Which pressure brings the lattice parameter c of TaN (WC type) to 2.8534 Å, within 0.0010 Å? Calculations with PBEsol in VASP can answer this. Calculations can only be run at the following settings: 0, 3, 6, 9 and 12 GPa.

At 6 GPa, the calculation gives 2.8600 Å. Because pressure usually shortens the lattice parameters, and the current value is too high, the appropriate next step is 12 GPa. The run there gives 2.8476 Å. Drawing a straight line through the two most recent points puts the target near 9.2 GPa, so the next run is at 9 GPa, the closest setting available, and it yields 2.8537 Å. The result is within the tolerance, which ends the search after three runs.

The table that follows lists each of the runs described above, in the order in which they were carried out.

| pressure (GPa) | c (Å) |
|---|---|
| 6 | 2.8600 |
| 12 | 2.8476 |
| 9 | 2.8537 |